For CoSi2 (fluorite), the pressure is sought at which the density amounts to 5.163 g/cm³, with a tolerance of 0.008 g/cm³. Calculations with PBEsol in Quantum ESPRESSO serve to find it. The settings open to calculation are restricted to 0, 1.5, 3 and 4.5 GPa.

The search is begun at 4.5 GPa, where 5.218 g/cm³ is obtained. The value obtained so far is too high. Since pressure raises the density, the next run is made at 3 GPa, which gives 5.180 g/cm³.

The last step went in the right direction but not far enough, so the next run is made at 1.5 GPa. It gives 5.142 g/cm³. Although the results for the neighbouring settings 1.5 GPa and 3 GPa lie on either side of the target of 5.163 g/cm³, both fall outside the tolerance. The best available result is therefore that for 3 GPa, namely 5.180 g/cm³. If the result is assumed to vary linearly between 1.5 GPa and 3 GPa, the target corresponds to about 2.3 GPa.